On the biaxial strain in the (0001) plane required for a given in-plane stress of SrBiAsO6 (P312)

Which biaxial strain in the (0001) plane brings the in-plane stress of SrBiAsO6 (P312) to 3.190 GPa, within 0.600 GPa? Calculations with PBEsol in the unnamed code can answer this. Runs are possible at -2.4, -1.2, +1.2 and +2.4 % and at no other settings.

At +2.4 %, the calculation gives 6.108 GPa.

At this point the result is too high. It is known that more stretching needs more tensile stress, so the search moves to +1.2 %. This gives 3.145 GPa.

This meets the target within the tolerance. The search is complete after two runs.